The aim is to find the strain along [111] under uniaxial stress at which the maximum zone-centre phonon frequency without LO shift of HfNiSn (half-Heusler) reaches 250.24 cm⁻¹, within 2.00 cm⁻¹. Calculations with PBE in VASP 6.6.1 are used to answer this. Runs can be carried out at -4.5, -3, -1.5 and 0 %, and at no other settings.

The search begins at 0 %, where the result is 220.26 cm⁻¹.

Because the opening run at the extreme end of the range already produced a value below the target, the search could move in one direction only. At -3 % the result was 240.55 cm⁻¹.

According to a linear estimate from the last two runs, the target lies at about -4.4 %. A run at the nearest available setting, -4.5 %, gives 250.89 cm⁻¹.

This lies within the tolerance, and the search ends.

The following table collects every run described in this article, arranged in the sequence in which it was performed.

```
strain (%),"max. phonon at Γ, no LO shift (cm⁻¹)"
0,220.26
-3,240.55
-4.5,250.89
```